### Which of the films with (001) faces has the wanted work function?

Here the question is which of 10 films with (001) faces reaches a work function of 3.53 eV, give or take 0.05 eV. The work function is computed for one candidate at a time, with PBE in SIESTA 5.4.2.

From earlier calculations we already know the mean nearest-neighbour distance of every candidate, as the following table shows.

| candidate | crystal structure | film | mean nearest-neighbour distance (Å) |
|---|---|---|---|
| Ag2Pt4Mo3(001) | – | 12 Å, Ag at the surface | 2.7252 |
| Mn2Fe5Ni7(001) | – | 9 Å, Mn at the surface | 2.4603 |
| PbBi(001) | – | 13 Å, Pb at the surface | 3.2070 |
| Cu(001) | fcc | 5.3 Å | 2.5419 |
| W2Mo(001) | I4/mmm | 18.9 Å | 2.7125 |
| TiSi(001) | Pnma | 10.0 Å | 2.4754 |
| Al2Ni(001) | – | 12 Å, Al at the surface | 2.5673 |
| Ni2PtSi3(001) | – | 8 Å, Pt at the surface | 2.3151 |
| Ca3Sc2Si5(001) | – | 10 Å, Sc at the surface | 2.7027 |
| TiS2(001) | Fd-3m | 7.2 Å | 2.3546 |

For films with (001) faces, earlier results suggest that the work function is mostly smaller where the mean nearest-neighbour distance is larger. We use this as a guide. First, Ag2Pt4Mo3(001) is calculated, with a result of 4.29 eV. Since the result is above the target, the next candidate should have a larger mean nearest-neighbour distance. We choose PbBi(001) (3.2070 Å), which gives 3.53 eV. The result is within the tolerance, so this is the crystal we were looking for.